We want the strain along [110] under uniaxial stress that brings the volume per atom of BaNaZrBiO6 (P4/nmm) to 14.828 Å³, give or take 0.007 Å³. Calculations with PBE, run in VASP 6.6.1, are used to find it. Runs can only be done at -1.5, -1, -0.5 and 0 %. Nothing in between is available.

The first run, at 0 %, gives 14.873 Å³.

Because stretching a crystal usually gives it more volume, and the current value is too high, -0.5 % is the setting to try next. It gives 14.827 Å³. That is near enough to 14.828 Å³. Search finished after two runs.